**Choosing the thickness of a film with (110) faces at which Na2S (antifluorite) attains a required electron affinity**

At which thickness of a film with (110) faces does the electron affinity of Na2S (antifluorite) reach 2.608 eV, to within 0.004 eV? Calculations with LDA in VASP are used to find out. Calculations can be run only at the following settings: 6.8, 11.3, 15.8 and 20.3 Å.

A first calculation at 11.3 Å yields 2.634 eV. Too high, then. Since one run alone does not indicate the direction, we make a second at 15.8 Å and obtain 2.608 eV. The result falls within the tolerance, so no further runs are needed. In all, two runs were made.